## Exercise: the share of As replaced by P that gives TaVSi2As2 (P4mm) a chosen density

At what share of As replaced by P is the density of TaVSi2As2 (P4mm) equal to 7.857 g/cm³, within 0.060 g/cm³? We answer with r2SCAN runs in the unnamed plane-wave code. We may compute the crystal at 0, 25, 50, 75 and 100 % and at no other setting.

Run 1, at 25 %, gives 7.706 g/cm³. The value is below the target, but one point gives no direction. A second run at 75 % gives 7.135 g/cm³.

Moving this way made things worse. A run at 0 %, on the other side, gives 7.985 g/cm³. Neither 0 % nor 25 % is within the tolerance, although 7.857 g/cm³ lies between their results. Of the two, 0 % is closer, with 7.985 g/cm³. Straight-line interpolation puts the target at about 11 %.